Among 10 crystals that contain copper, one is sought whose density equals 4.10 g/cm³ to within 0.20 g/cm³. Calculations with SevenNet-0 in SevenNet 0.13.0 are made for a single candidate at a time.

The table below lists the known mean atomic mass of each candidate.

| candidate | structure | mean atomic mass (u) |
|---|---|---|
| MgCuO2 | P3m1 | 30 |
| Ti3Cu2 | I4/mmm | 54 |
| Cu3S4 | Fd-3m | 46 |
| Al3CuAs2Se2 | P-4m2 | 57 |
| MgCu3O4 | Cm | 35 |
| CuBiO2 | Pma2 | 76 |
| InCuAgRh | Pmmm | 97 |
| La2VCuS6 | Fm-3m | 58 |
| ZnCu | Pmma | 64 |
| Cu4SiSnO8 | C2/m | 38 |

In earlier work on crystals that contain copper, those with a higher mean atomic mass were mostly found to have a higher density. Candidates are picked with this in mind.

1. First to be calculated is Cu3S4, with a density of 4.56 g/cm³.
2. With the value above the target, a candidate with a lower mean atomic mass is needed, and Cu4SiSnO8 (38 u) gives 5.76 g/cm³.
3. The result for Cu4SiSnO8 moved away from the target, against the rule of thumb, so the mean atomic mass is evidently not the only factor. The search continues. Since the result is above the target, MgCuO2 is chosen next for its lower mean atomic mass of 30 u. Its result is 4.18 g/cm³.

The result is within tolerance of the target, which identifies this as the crystal sought.